We look for the share of Sn replaced by Hf that brings the density of Sn2SeS3 (P-3m1) to 6.43 g/cm³ within 0.08 g/cm³, using r2SCAN+D3(BJ) in VASP. The set of possible settings consists of 0, 25, 50, 75 and 100 % and nothing in between.

A first run at 75 % returns 5.94 g/cm³.

The value is too low. A single run cannot show the direction, so a second run at 25 % follows and gives 5.16 g/cm³.

The value drifts away from the target, so we switch to 100 %. The result is 6.41 g/cm³.

This matches the target 6.43 g/cm³ within the tolerance, so no further run is needed. The search uses three runs.